# Finding which of the crystals of space group Immm that contain fluorine reach a wanted lattice parameter b

A lattice parameter b of 6.30 Å, within 0.03 Å, is the target. The 8 candidates are crystals of space group Immm that contain fluorine, and each is calculated individually with MACE-MPA-0 in MACE.

The table below gives the known mean atomic mass for every candidate.

| candidate | mean atomic mass (u) |
|---|---|
| MgCd3F8 | 42.79 |
| CrInF5 | 37.40 |
| AlCoF5 | 25.84 |
| MgMn3F8 | 28.43 |
| MnAlF5 | 25.27 |
| MgZn3F8 | 31.04 |
| CrGaF5 | 30.96 |
| AlNiF5 | 25.81 |

The choice of candidates rests on earlier results for crystals of space group Immm that contain fluorine. In these, the lattice parameter b is mostly larger where the mean atomic mass is higher. The first candidate is MgCd3F8. Its lattice parameter b comes out as 7.20 Å. The result is above the target. The next candidate, AlCoF5, has a lower mean atomic mass of 25.84 u and gives 6.26 Å. Being below the target, this calls for a candidate with a higher mean atomic mass. MgMn3F8, at 28.43 u, gives 6.98 Å. The search ended after three runs without a match. The results so far and the rule that guided the search place the wanted crystal at a mean atomic mass between 25.84 u and 28.43 u. None of the untried candidates has a mean atomic mass in that interval. The closest result was that of AlCoF5, at 6.26 Å.